The task was to identify which of 9 crystals that contain carbon has an effective hole mass of 0.44 mₑ within 0.08 mₑ. The effective hole mass was computed successively for individual candidates with LDA in SIESTA 5.4.2. The structures entering these calculations had been optimized with PBEsol.

The minimum direct gap of each candidate, known from earlier calculations, is listed in the following table.

```
candidate	structure	minimum direct gap (eV)
Si3SnC4	Amm2	1.29
AlInTeC	R3m	0.67
ScInC3N6	R3c	2.61
InBiC3N6	R3c	2.61
AlInC3N6	R3c	2.26
Si2PbC3	P6_3mc	1.49
TiSiC2	R3m	1.32
BaCO3	Pnma	4.35
GeC	R-3m	1.80
```

Among crystals that contain carbon, a larger minimum direct gap has mostly been found together with a larger effective hole mass in earlier results, and the selection of candidates was guided accordingly. The search started with InBiC3N6, whose effective hole mass comes out as 2.43 mₑ. With the value above the target, the search moved to AlInTeC, a crystal with a smaller minimum direct gap (0.67 eV), which gives 0.21 mₑ. Fitting a straight line to the last two points, the target corresponds to a minimum direct gap near 0.87 eV. Si3SnC4, at 1.29 eV, is the nearest candidate left and yields 0.46 mₑ. With the tolerance met, this crystal is identified as the one sought.